A chosen band gap for MgZnO2 (R-3m), reached by varying the biaxial strain in the (0001) plane

The target for MgZnO2 (R-3m) is a band gap of 4.65 eV, within 0.02 eV. The setting to find is the biaxial strain in the (0001) plane, and HSE06@PBE calculations in GPAW are used for it. The structures come from an earlier relaxation with PBEsol. The available settings are -2.4, -1.2, 0, +1.2 and +2.4 %, and no others.

A first run at 0 % comes out at 4.46 eV.

That falls short of the target. A second run at +2.4 % should show the direction, and it gives 4.22 eV.

The linear estimate from the last two runs is about −1.9 %. The closest available setting is −2.4 %, and it gives 4.64 eV.

Good enough. The search is finished.